Which of 11 crystals of space group P3m1 that contain nitrogen has a band gap of 1.596 eV, within 0.200 eV? To answer this, I calculated the band gap of one candidate after another with LDA in GPAW. Each candidate's mean atomic mass is known in advance, as shown in the table below.

\begin{tabular}{lr}
\hline
candidate & mean atomic mass (u) \\
\hline
Al5InN6 & 27.8 \\
Al5BN6 & 19.1 \\
Al5GaN6 & 24.1 \\
GaAl3N4 & 25.8 \\
AlBN2 & 16.5 \\
TaNbVN3 & 61.1 \\
TiWCN & 64.4 \\
WMoN2 & 77.0 \\
MgGeN2 & 31.2 \\
Al5BPN5 & 20.6 \\
TaNbN2 & 75.5 \\
\hline
\end{tabular}

Earlier results for crystals of space group P3m1 that contain nitrogen show that those with a higher mean atomic mass mostly have a smaller band gap. I used this to guide the choice of the next candidate.

1. The band gap of GaAl3N4, the first candidate, is 3.510 eV.
2. Since the result exceeds the target, the next candidate has a higher mean atomic mass. I took TaNbVN3 (61.1 u) and obtained 0.000 eV.
3. The value is below the target. Moving to a lower mean atomic mass, I calculated MgGeN2, whose mean atomic mass is 31.2 u, and found 0.326 eV.
4. Because this is too low, I picked Al5InN6 next, with a lower mean atomic mass (27.8 u). The calculation yields 1.597 eV.

The search therefore ends here, with this crystal as the one sought.